## Finding the biaxial strain in the (001) plane that sets the mean nearest-neighbour distance of Pb6Te3SeS2 (Pmmm)

Question: at which biaxial strain in the (001) plane does the mean nearest-neighbour distance of Pb6Te3SeS2 (Pmmm) reach 3.1309 Å, within 0.0020 Å? We answer this with PBEsol calculations in CP2K 2026.2. Only the settings -1.5, -0.75, 0, +0.75 and +1.5 % are available for runs.

Starting point: 0 %. This gives 3.1253 Å. The last result is too low. The relevant physics is that stretching a crystal usually moves its atoms apart. +1.5 % lies on the side this suggests. Its result is 3.1368 Å. A straight line through the last two points hits the target near +0.73 %. Running at +0.75 %, the closest setting, gives 3.1308 Å. That is within the tolerance of the target. The search ends here.

All runs from this page are collected here. They appear in the order they were made.

```
strain (%),mean nearest-neighbour distance (Å)
0,3.1253
1.5,3.1368
0.75,3.1308
```